This search looks for the biaxial strain in the (010) plane that gives NiGe (Pnma) a density of 8.25 g/cm³, within 0.01 g/cm³. All runs use r2SCAN in the unnamed code. Only a fixed set of settings is available for runs, namely -0.8, 0, +0.8 and +1.6 %.

Our first run is at 0 %, with a result of 8.20 g/cm³.
So far the result is too low. The physics helps here: stretching a crystal usually lowers its density. Following that, we go to -0.8 %, which gives 8.25 g/cm³.
The target of 8.25 g/cm³ is met within the tolerance, and the search ends here.